### Finding a target band gap among crystals that contain silicon

We look for a crystal with a band gap of 3.67 eV, allowing 0.10 eV, among 10 crystals that contain silicon. One candidate at a time is calculated with PBEsol in SIESTA. Before these calculations, the structures had been relaxed with another method, LDA.

The following table gives the known mean atomic mass of every candidate.

```
candidate	structure	mean atomic mass (u)
Si2GeO6	C222	25
PdPtSiGe	Cm	101
YTaSi2O8	I-4m2	38
Si2GeN4	P2_1/m	26
MnFe2Si	Heusler	49
Zr2Si3Sn2C3	R3m	54
ZrHf2SiO8	Pmm2	50
SiGeSn2O8	I-4	39
HfSi7C8	P3m1	29
ScCoSi	Pnma	44
```

Within crystals that contain silicon, the band gap has mostly been smaller where the mean atomic mass is higher, according to earlier results. This rule, limited to crystals that contain silicon, steers the choice of candidates.

We begin with ZrHf2SiO8. Its band gap comes out as 1.82 eV. The result falls short, and the next choice is Si2GeN4, whose mean atomic mass of 26 u is lower. It yields 3.68 eV. The search ends with this crystal, after two runs.